Calculations with VASP at the r2SCAN level are applied to 11 crystals that contain indium, one at a time, to find a crystal whose formation energy is −2.0296 eV/atom within 0.0800 eV/atom. The mean nearest-neighbour distance of each candidate is known from earlier calculations and is listed in the following table.

```
candidate,mean nearest-neighbour distance (Å)
Na2InPb (F-43m),3.2809
In4SbAsP2 (P-42m),2.6231
AlGaIn2P4 (Cm),2.4106
InCuAg2 (P3m1),2.7446
Nb6InPt (Pm-3),2.6298
In5CuSe8 (F-43m),2.5964
LiInO2 (I4_1/amd),2.1710
Ba2NbInO6 (P4/mmm),2.1843
In5AgSe8 (F-43m),2.6511
Y3GaIn2N6 (P4mm),2.2295
InCu2 (P-3m1),2.5894
```

Among crystals that contain indium, earlier results indicate that a larger mean nearest-neighbour distance mostly goes together with a higher formation energy, which served as a guide in selecting the next candidate.

Calculated first, InCuAg2 has a formation energy of 0.1323 eV/atom. Because the last value is too high, LiInO2 is chosen next for its smaller mean nearest-neighbour distance of 2.1710 Å, yielding −1.9903 eV/atom. LiInO2 meets the target with −1.9903 eV/atom, after two runs.